The task is to find the biaxial strain in the (100) plane that gives MgGeO3 (Cmcm) a static permittivity of 22.92, to within 0.50. The runs use r2SCAN in the unnamed code. Calculations are available only at the following settings: -1, -0.5, 0, +0.5 and +1 %.

The search begins at 0 %, with a result of 20.49. Since the result is too low and one run cannot tell the direction, a second run follows at −0.5 %. It gives 18.73. The linear estimate from the last two runs is about +0.69 %. We take +0.5 %, the nearest setting available, and obtain 22.98. The result is close enough to the target of 22.92, and the search stops here.

Each run mentioned so far appears in the table below, listed in the order of calculation.

| strain (%) | static relative permittivity |
|---|---|
| 0 | 20.49 |
| −0.5 | 18.73 |
| 0.5 | 22.98 |